To see where the band gap of As2H2C9S2Cl2 (P-1) comes to 1.46 eV within 0.01 eV, I varied the pressure and calculated each case with HSE06+D3(BJ) in the unnamed code. I can't choose the setting freely. The runs can be done at 0, 0.5, 1 and 2 GPa and at no other values.

My first run, at 0 GPa, gave 1.57 eV. The value from my first run was too high, and that run had used the last setting available in that direction. That left one side only, so I tried 1 GPa and got 1.53 eV. That moved toward the target, though not enough. I continued to 2 GPa and got 1.46 eV. This is close enough to 1.46 eV, and the search ended with that run.

For reference, this table lists every run from above in the order it was made.

```
pressure (GPa)	band gap (eV)
0	1.57
1	1.53
2	1.46
```